We looked for the strain along [0001] under uniaxial stress at which SiC (R3m) has a uniaxial stress of -4.694 GPa, to within 0.500 GPa, using MEAM in LAMMPS. Calculations could be set up at -1, -0.5, +0.5 and +1 % and at no other settings.

The first run, at +1 %, gave 4.576 GPa. Because more stretching needs more tensile stress and the last result was too high, the next setting followed directly: +0.5 %. Its run gave 2.310 GPa. A straight line through the last two runs reached the target at about -1.05 %. The nearest available setting was -1 %, which gave -4.709 GPa. The value was within the tolerance, so we stopped after three runs.